Calculations with rSCAN, performed with VASP, are used to establish at which share of Ni replaced by Rh the volume per atom of YNi5 (P6/mmm) comes to 16.687 Å³ within 0.200 Å³. The settings open to calculation are restricted to 0, 60, 80 and 100 %.

The search is begun at 80 %, where 15.917 Å³ is obtained. Because the value is too low and the direction of the required change is not yet known, a second calculation is performed at 0 %. The result is 13.184 Å³. This step proved to be in the wrong direction. The next calculation, on the opposite side at 100 %, gives 16.639 Å³. At 100 %, a value of 16.639 Å³ is obtained, which meets the target. In all, three runs were required.